### In search of the right biaxial strain in the (0001) plane: the density of Li2Fe3TeO8 (P6_3mc)

Calculations with PBE, performed in VASP, are used to locate the biaxial strain in the (0001) plane at which Li2Fe3TeO8 (P6_3mc) has a density of 4.75 g/cm³, within 0.01 g/cm³. Calculations are available only at the following settings: 0, +0.75, +1.5 and +2.25 %.

The search begins at 0 %, where the result is 4.78 g/cm³. It is well established that stretching a crystal usually lowers its density. As the current result was too high, the setting +1.5 % was the sensible next choice, and it returned 4.69 g/cm³.

A linear estimate from the two most recent results points to roughly +0.50 %. The closest setting that can be used is +0.75 %, and it yields 4.73 g/cm³. None of the available settings reproduces 4.75 g/cm³ within the tolerance. The two adjacent settings 0 % and +0.75 % give results on either side of it. The closest is +0.75 %, at 4.73 g/cm³, while a straight line drawn between the two results crosses the target at approximately +0.45 %.

The following table summarises each of these runs in turn, from the first to the last.

```
strain (%)	density (g/cm³)
0	4.78
1.5	4.69
0.75	4.73
```